This search looked for a crystal among 13 crystals that contain niobium whose density was 6.5 g/cm³ to within 0.2 g/cm³. Each candidate was calculated separately with SCAN in VASP 6.6.1.

For each candidate, the mean atomic mass was known beforehand:

```
candidate            mean atomic mass (u)
Nb3Al2Mo3 (R32)                        78
Hf3Nb2Se10 (I4/mmm)                   101
TiNb (CsCl type)                       70
NbMo (Cmmm)                            94
Nb2AlC (R3m)                           56
TiNbCN (R3m)                           42
Li2TaNbO6 (R3)                         38
NaMg14Nb (P-6m2)                       29
NbW2 (cubic Laves)                    154
TaNb3N4 (Pmm2)                         64
Hf3Nb3CrN7 (Cm)                        69
KNbO3 (P4mm)                           36
LuNbO4 (P2_1)                          55
```

Earlier results for crystals that contain niobium showed that those with a higher mean atomic mass mostly had a higher density. This guided the choice of candidates.

1. The search began with TaNb3N4, whose density came out as 9.8 g/cm³.
2. The result was above the target, so the next candidate had a lower mean atomic mass. This was NaMg14Nb (29 u), which gave 2.1 g/cm³.
3. A straight line through the last two results put the target at a mean atomic mass of about 49 u. Of the remaining candidates, LuNbO4 came nearest, with 55 u, and it gave 7.9 g/cm³.
4. To bring the value down toward the target, Li2TaNbO6 was taken next for its lower mean atomic mass of 38 u. The result was 5.7 g/cm³.
5. A straight line through the last two results gave about 44 u for the mean atomic mass at the target. The candidate left closest to this was TiNbCN, at 42 u, and it gave 6.7 g/cm³.

Its result lay close enough to the target of 6.5 g/cm³, so this was the crystal that was looked for.